Among 13 crystals of two elements, we look for a density of 7.847 g/cm³, within 0.200 g/cm³, and run AM05 in ABINIT on one candidate at a time. The following table lists the mean atomic mass, known beforehand for every candidate.

```
candidate         mean atomic mass (u)
PbF2 (fluorite)                  81.73
BeSe (wurtzite)                  43.99
AlNi (CsCl type)                 42.84
SiSn (wurtzite)                  73.40
NbB2 (P6/mmm)                    38.18
MgZn (CsCl type)                 44.84
GeS (rock salt)                  52.34
CaH2 (fluorite)                  14.03
TiAl (WC type)                   37.42
SrB6 (Pm-3m)                     21.78
SiSn (P6_3mc)                    73.40
BN (wurtzite)                    12.41
AlF3 (ReO3 type)                 20.99
```

Among crystals of two elements, a higher mean atomic mass mostly goes with a higher density, according to earlier results. The search uses this to pick the next candidate.

We begin with SrB6, which gives 3.471 g/cm³.

Since the value lies below the target, we choose a higher mean atomic mass and calculate PbF2 (81.73 u), which gives 7.809 g/cm³.

That matches the target of 7.847 g/cm³, and the search stops after two runs.